A crystal with a given volume per atom among crystals that contain indium

Which of 12 crystals that contain indium has a volume per atom of 11.86 Å³, within 0.90 Å³? The volume per atom is calculated with PET-MAD-S 1.6 in UPET 0.3.1, one candidate at a time. The mean atomic mass, already known, is listed for each candidate:

```
candidate          mean atomic mass (u)
Ga2InSbAs2 (Imm2)                  87.6
ZrHfIn3Au3 (Fmm2)                 150.6
AlInBSb3 (Cm)                      86.3
InAu3Sb2 (I4/mmm)                 158.2
Ga2InBi2P (P3m1)                  117.2
In4P3N (R3m)                       70.8
AlIn3AsP3 (Aem2)                   67.4
InAg9SnBi (P3m1)                  117.8
GaIn2BiSb2 (Imm2)                 125.3
Ga2In2As3F3 (R3)                   65.1
GaInBN3 (P3m1)                     39.6
GaIn2Sb3 (I-4m2)                  110.8
```

Earlier results for crystals that contain indium show that those with a higher mean atomic mass mostly have a larger volume per atom. This guides the choice.

For GaIn2Sb3, tried first, the volume per atom comes out at 32.93 Å³. Too high, hence GaInBN3, with mean atomic mass 39.6 u, which is lower. It gives 10.88 Å³. The result is too low. Ga2In2As3F3, with the higher mean atomic mass of 65.1 u, follows and gives 22.21 Å³. The search closes without a find. Between 39.6 u and 65.1 u, where the results and the guiding rule put the mean atomic mass of the wanted crystal, there is no untried candidate. Of all results, the one for GaInBN3 came closest, at 10.88 Å³.